Among 9 crystals of the WC type, one is sought whose Fermi velocity equals 3.474 ×10⁵ m/s to within 0.300 ×10⁵ m/s. Candidates are calculated one by one with PBE+rVV10L in VASP.

For all candidates, the mean atomic mass is known in advance. The values are as follows.

```json
[
  {"candidate": "InNi", "mean atomic mass (u)": 86.8},
  {"candidate": "NbC", "mean atomic mass (u)": 52.5},
  {"candidate": "VC", "mean atomic mass (u)": 31.5},
  {"candidate": "AuPt", "mean atomic mass (u)": 196.0},
  {"candidate": "WP", "mean atomic mass (u)": 107.4},
  {"candidate": "InAg", "mean atomic mass (u)": 111.3},
  {"candidate": "InAu", "mean atomic mass (u)": 155.9},
  {"candidate": "MoP", "mean atomic mass (u)": 63.5},
  {"candidate": "InCu", "mean atomic mass (u)": 89.2}
]
```

Among crystals of the WC type, a higher mean atomic mass has mostly gone with a higher Fermi velocity in earlier results. The choice of candidates follows this.

The first candidate is VC. Its Fermi velocity comes out as 2.783 ×10⁵ m/s. To raise the value, a candidate with a higher mean atomic mass is taken: NbC, at 52.5 u. The result is 3.607 ×10⁵ m/s. This crystal is the one sought, and the search ends.